We set out to find which biaxial strain in the (0001) plane gives AlGa2InSe4 (P3m1) a minimum direct gap of 1.306 eV, within 0.040 eV, by calculating with PBE+D3(BJ) in VASP 6.6.1. The choice is limited, as the calculations can be carried out only at -2, -1, 0, +1 and +2 %.

At 0 %, the starting point, the result is 0.865 eV. So far the value is too low, and with a single run there is no telling which direction helps. At -2 %, the second run gives 1.302 eV. That lies within the tolerance, and no further runs are needed.